At which pressure does the lattice parameter c of LiNbO3 (R-3) reach 14.02 Å, within 0.07 Å? To answer this, we ran PBEsol calculations in Quantum ESPRESSO. Keep in mind that results exist only at 0, 4, 8 and 12 GPa.

At 0 GPa, the first result is 14.17 Å. So far the result is too high. We know that pressure usually shortens the lattice parameters, so the search moves to 8 GPa. That run gives 13.55 Å. The target lies between the results at 0 GPa and 8 GPa, so the next run is at 4 GPa, in between. It gives 13.82 Å. The results for 0 GPa and 4 GPa bracket the target of 14.02 Å, and there is no setting between them. Neither is within the tolerance, so the search stops without a match. The nearest result is 14.17 Å, from 0 GPa. Connecting the two results by a straight line, the target is met at about 1.7 GPa.

The table below lists every run from the text above, from first to last.

```
pressure (GPa)  c (Å)
0               14.17
8               13.55
4               13.82
```